# Matching a wanted volume per atom within a set of crystals of space group I4mm

This brief records a search among 8 crystals of space group I4mm for a volume per atom of 20.01 Å³ (tolerance 0.30 Å³). Each candidate is calculated in turn with VASP at the rev-vdW-DF2 level. Known values of mean atomic mass for the candidates are listed in the following table.

\begin{tabular}{lr}
\hline
candidate & mean atomic mass (u) \\
\hline
Al3NiW & 65 \\
LaAl3Cu & 57 \\
MnAsO3 & 36 \\
CdGe2SnO4 & 55 \\
MgPb3O4 & 89 \\
CuPb3O4 & 94 \\
TiMnPbO4 & 53 \\
SnPb3O4 & 101 \\
\hline
\end{tabular}

Previous calculations on crystals of space group I4mm show that a larger volume per atom is mostly found together with a higher mean atomic mass. The next candidate is chosen with this in mind.

The first result, for MgPb3O4, is 19.48 Å³. Being too low, the last result points to a higher mean atomic mass. CuPb3O4, with 94 u, is calculated next and gives 19.19 Å³. The value for CuPb3O4 runs counter to the rule of thumb, moving away from the target. Mean atomic mass is therefore not the sole guide, and further candidates are considered. Since the value falls short of the target, the next candidate has a higher mean atomic mass. This is SnPb3O4 (101 u), which yields 19.85 Å³. This candidate satisfies the target within the tolerance, which completes the search after three runs.